Calculations with PET-OMat-S in UPET were used to find the biaxial strain in the (001) plane at which the volume per atom of Ge2SiN4 (Cc) came to 10.916 Å³, to within 0.010 Å³. Runs were available for -1.5, -1, -0.5 and 0 %, and only for these.

The search began at 0 %, which gave 10.990 Å³. The result up to this point was too high, and stretching a crystal usually gives it more volume. The search accordingly moved to -0.5 %, where the value was 10.913 Å³. The result lay within the tolerance of the target, so no further runs were made. An interpolation between the runs placed exactly 10.916 Å³ near -0.481 %.